Using r2SCAN in VASP, we searched for the pressure at which Ag2PdO2 (Immm) has a minimum direct gap of 1.100 eV, within 0.006 eV. Only 0, 2, 4 and 8 GPa are available as settings for the runs.

The run at 2 GPa gives 1.134 eV. The value exceeds the target. A second run at 8 GPa gives 1.216 eV. From a straight line through the last two results, the target lies at about −0.5 GPa. At 0 GPa, the closest setting, the value is 1.104 eV. This lies within the tolerance, which ends the search after three runs.